# NbIrRu2O8 (Imm2): the pressure that gives a wanted volume per atom

We searched for the pressure that brings the volume per atom of NbIrRu2O8 (Imm2) to 10.776 Å³ within 0.020 Å³, using r2SCAN in the unnamed plane-wave code. We can run at 0, 2.5, 5 and 10 GPa and at no other setting.

At 0 GPa, the starting value is 10.876 Å³. 2.5 GPa is run next, because the value is too high and pressure lowers the volume per atom. It gives 10.777 Å³. The target, 10.776 Å³, is met within tolerance, and the search ends.